The question was which of 12 crystals of three elements has a mean nearest-neighbour distance of 1.8333 Å, within 0.0400 Å. The mean nearest-neighbour distance had to be calculated with SevenNet-0 in SevenNet 0.13.0 for one candidate at a time.

Each candidate's mean atomic mass, known in advance, is given below:

```
candidate,mean atomic mass (u)
Na2HgO2 (I4/mmm),56
LuRu3C (Pm-3m),98
SrCa4O5 (C2/m),33
TiSi3O8 (P3m1),22
Si6Ge3C (Cm),40
LiCuPd (Imma),59
SiGe5N8 (Pm),36
Nb4CN3 (Cmmm),53
FeBO3 (R-3c),23
BaTiO2 (R3m),54
BaNi2P2 (I4/mmm),63
Cd2SeS (P3m1),84
```

Earlier results for crystals of three elements show that those with a higher mean atomic mass mostly have a larger mean nearest-neighbour distance. I used this to guide the choice of candidates.

I began with TiSi3O8, whose mean nearest-neighbour distance came out as 1.6356 Å. As the value was too low, I moved to SiGe5N8, whose mean atomic mass of 36 u is higher. It gave 1.8189 Å. This is the crystal I was looking for, so the search ends here.